Finding the pressure that gives ZrAl3 (I4/mmm) the wanted density

So, for ZrAl3 (I4/mmm), we're looking for the pressure where the density comes out at 4.226 g/cm³, within 0.020 g/cm³. Each run is a PET-OMat-S calculation in UPET. Our options for the calculation are 0, 2, 4, 6 and 8 GPa. Any answer has to be one of these.

At 0 GPa, the first calculation comes out at 4.095 g/cm³. We are too low at this point. The physics helps here: pressure raises the density. So we move to 2 GPa, and that gives 4.176 g/cm³.

If the change were linear, the target would be at about 3.2 GPa. Nearest to that is 4 GPa, and the run there gives 4.254 g/cm³. So the search ends without a hit. 2 GPa and 4 GPa are neighbours, and 4.226 g/cm³ falls between their results, but neither is within the tolerance. The closer one is 4 GPa, at 4.254 g/cm³. A straight line between the two reaches 4.226 g/cm³ at about 3.3 GPa.

Here are all the runs from above, listed in the order they were done.

| pressure (GPa) | density (g/cm³) |
|---|---|
| 0 | 4.095 |
| 2 | 4.176 |
| 4 | 4.254 |